Task: find the share of As replaced by P that brings the volume per atom of Al2In3As5 (Imm2) to 26.9 Å³. The result may deviate by 0.2 Å³. We compute with SevenNet-0 in SevenNet 0.13.0. We can run the calculation at 0, 20, 60, 80 and 100 %, and at no other setting.

The search begins at 20 %. This gives 26.3 Å³. The value lies below the target. The direction is not yet known. So we try 80 %, which gives 24.5 Å³. From the last two runs, a straight line gives about 0 %. We take 0 %, the nearest setting. It returns 27.0 Å³. This matches the target of 26.9 Å³ within the tolerance. The search ends after three runs.

All runs from the steps above are collected below in the order in which they were made.

| share replaced (%) | volume per atom (Å³) |
|---|---|
| 20 | 26.3 |
| 80 | 24.5 |
| 0 | 27.0 |